**Tuning the minimum direct gap of SnPb5Se6 (P2/m) through the biaxial strain in the (010) plane**

For SnPb5Se6 (P2/m), the aim is a minimum direct gap of 0.321 eV, within 0.007 eV, and the quantity to be varied is the biaxial strain in the (010) plane. The calculations were carried out at the r2SCAN level in VASP. Calculations are, however, available only at -0.8, 0, +0.8 and +1.6 %, so the answer must be drawn from these settings alone.

We begin at 0 %, which gives 0.306 eV. The value falls short of the target. Since one run alone does not reveal the direction of change, a further calculation is performed at −0.8 %, yielding 0.273 eV.

The direction was wrong. A run at +1.6 %, on the opposite side, gives 0.369 eV. As the target is bracketed by 0 % and +1.6 %, the next point is taken at +0.8 %, within that interval, giving 0.339 eV. Thus no available setting reproduces the target of 0.321 eV to within the tolerance. It lies between the values obtained for the adjacent settings 0 % and +0.8 %. The closer is 0 %, with 0.306 eV, and interpolating in a straight line between the two gives about +0.36 %.